### Ge7C (P-43m): matching a target density by varying the biaxial strain in the (111) plane

The question was at which biaxial strain in the (111) plane the density of Ge7C (P-43m) reached 5.350 g/cm³, within 0.003 g/cm³. We answered it with CHGNet 0.3.0 calculations in the chgnet package. The available settings were -1.6, -0.8, 0, +0.8 and +1.6 %. No others could be used.

We started at 0 %. The result was 5.343 g/cm³.

Stretching a crystal usually lowers its density. The value so far was too low, so this fixed the side to search. We ran −1.6 % and obtained 5.391 g/cm³.

The runs at −1.6 % and 0 % bracketed the target. The next run was at −0.8 %, in between. It gave 5.351 g/cm³.

The result was close enough to the target of 5.350 g/cm³. The search ended after three runs.